Among 11 crystals with the rock-salt structure, one with a maximum zone-centre phonon frequency without LO shift of 227.94 cm⁻¹ to within 10.00 cm⁻¹ was sought. Candidates were calculated one at a time with SevenNet-l3i5 in SevenNet. The volume per atom of each candidate, known from earlier calculations, is listed in the following table.

```
candidate  volume per atom (Å³)
CeP                        24.4
ZrN                        12.3
HfC                        12.6
TiN                         9.6
ScP                        18.8
YSb                        30.0
CeN                        16.1
ScAs                       20.7
GdN                        15.5
TaB                        12.3
HfN                        11.7
```

Among crystals with the rock-salt structure, a larger volume per atom has mostly gone with a lower maximum zone-centre phonon frequency without LO shift in earlier results, and the choice of candidates follows this trend.

The first candidate is CeP, with a calculated maximum zone-centre phonon frequency without LO shift of 214.06 cm⁻¹.

Since the value falls short, a candidate with a smaller volume per atom comes next. That is ScAs (20.7 Å³), which gives 229.16 cm⁻¹.

This matches 227.94 cm⁻¹ within the tolerance, and the search ends with this crystal.